On the pressure required for a given volume per atom of Lu2Si2O7 (C2/m)

For Lu2Si2O7 (C2/m), the pressure is sought at which the volume per atom equals 11.699 Å³ within a tolerance of 0.060 Å³. The calculations are done with r2SCAN in the unnamed code. Runs are possible at 0, 4, 8, 12 and 16 GPa, and at no intermediate or other setting.

The first run, at 0 GPa, gives 12.538 Å³. The result so far is too high, and since pressure lowers the volume per atom, the setting 4 GPa is the appropriate next step. It gives 12.232 Å³.

The straight line through the two most recent results meets the target at roughly 11.0 GPa. At 12 GPa, the nearest setting available, the result is 11.665 Å³. This result is acceptable within the tolerance, which ends the search.

A complete list of the runs, given in the order in which they were performed, is provided in the table below.

```
pressure (GPa)  volume per atom (Å³)
0                             12.538
4                             12.232
12                            11.665
```